## Screening of films that contain magnesium for ionisation energy

Which of 13 films that contain magnesium has an ionisation energy of 6.097 eV, within 0.100 eV? The ionisation energy is calculated for one candidate at a time with PBE in GPAW. The band gap of each candidate, known from earlier calculations, is listed below.

```
candidate         crystal structure    film  band gap (eV)
MgZn4CdO6(010)                   Cm  15.1 Å           1.15
BaMgC2O6(11-20)                R-3m  10.2 Å           3.85
MgTe(11-20)                wurtzite   9.2 Å           2.68
Mg3TeSeS(11-20)                P3m1   4.3 Å           2.99
Mg2PBr(11-20)                   R3m   8.5 Å           1.20
Mg2CdO3(010)                   Immm   9.0 Å           1.76
MgZnO2(001)                I4_1/amd   4.3 Å           1.21
Mg3Br4F2(100)                I4/mmm  15.7 Å           3.50
Mg2Ge(111)             antifluorite  14.8 Å           0.42
MgTa2O6(001)               P4_2/mnm  13.9 Å           2.78
Mg2ZnO3(100)                   C2/m  12.8 Å           2.45
MgZn2HgO4(11-20)               P3m1   5.0 Å           1.24
Mg2CdHgTe4(010)                  Cm   9.3 Å           1.60
```

For films that contain magnesium, earlier results indicate that the ionisation energy mostly rises with the band gap: a larger band gap usually means a higher ionisation energy. This informs the selection. For Mg2CdHgTe4(010), the first candidate, the ionisation energy comes out as 5.490 eV. To raise the result, Mg2ZnO3(100), with a larger band gap of 2.45 eV, is calculated next: 5.167 eV. With Mg2ZnO3(100) the result moved away from the target, so band gap is an imperfect guide. Since the value is too low, Mg3Br4F2(100) follows, with its larger band gap of 3.50 eV. The result is 7.321 eV. From the last two results, a linear estimate gives a band gap of about 2.90 eV. The closest candidate left is Mg3TeSeS(11-20) (2.99 eV), which gives 6.143 eV. It is thus the crystal sought, found after four runs.